Using the unnamed code with rVV10, we search for the pressure at which the lattice parameter c of SeC2S2N2 (Pnma) comes to 4.17 Å within 0.01 Å. Runs are only possible at the following settings: 0, 0.5, 1 and 1.5 GPa.

We start at 0 GPa, which gives 4.30 Å. It is well established that pressure usually shortens the lattice parameters. With the current value too high, the sensible next choice is 1 GPa, and it yields 4.21 Å. A linear estimate from the last two results puts the target near 1.44 GPa. We therefore run at 1.5 GPa, the closest available setting, and obtain 4.17 Å. With 4.17 Å at 1.5 GPa, the target of 4.17 Å is reached, after three runs.